Goal: an ionisation energy of 5.2 eV, within 0.1 eV, among 12 films with (11-20) faces that contain phosphorus. The ionisation energy comes from LDA calculations in VASP, one candidate at a time. These calculations start from structures relaxed earlier with PBEsol.

Below, the candidates are listed with their band gap, taken from earlier calculations.

<table>
<tr><th>candidate</th><th>crystal structure</th><th>film</th><th>band gap (eV)</th></tr>
<tr><td>Al2AsP(11-20)</td><td>R3m</td><td>15.8 Å</td><td>0.99</td></tr>
<tr><td>AlP(11-20)</td><td>wurtzite</td><td>5.8 Å</td><td>1.21</td></tr>
<tr><td>AlGaPN(11-20)</td><td>P3m1</td><td>3.5 Å</td><td>2.45</td></tr>
<tr><td>AlGa2In2P5(11-20)</td><td>R3m</td><td>7.9 Å</td><td>1.21</td></tr>
<tr><td>Ga4InP5(11-20)</td><td>R3m</td><td>7.8 Å</td><td>1.12</td></tr>
<tr><td>AsP(11-20)</td><td>R3m</td><td>5.4 Å</td><td>0.25</td></tr>
<tr><td>TlSbPBr(11-20)</td><td>R3m</td><td>4.0 Å</td><td>1.03</td></tr>
<tr><td>AlIn2AsP2(11-20)</td><td>P3m1</td><td>8.2 Å</td><td>1.18</td></tr>
<tr><td>AlInP2(11-20)</td><td>R3m</td><td>8.0 Å</td><td>1.35</td></tr>
<tr><td>NaLi5P2(11-20)</td><td>P3m1</td><td>6.5 Å</td><td>0.92</td></tr>
<tr><td>Al3AsP2(11-20)</td><td>P3m1</td><td>5.9 Å</td><td>0.29</td></tr>
<tr><td>InBP2(11-20)</td><td>R3m</td><td>7.3 Å</td><td>0.52</td></tr>
</table>

The choice is guided by earlier results for films with (11-20) faces that contain phosphorus. In these, crystals with a larger band gap mostly also have a higher ionisation energy.

1. I start with AlP(11-20), which gives 5.9 eV.
2. Since the value is too high, a smaller band gap is needed. InBP2(11-20) has 0.52 eV and gives 5.2 eV.

With this, the crystal that meets the target of 5.2 eV is found, and the search ends.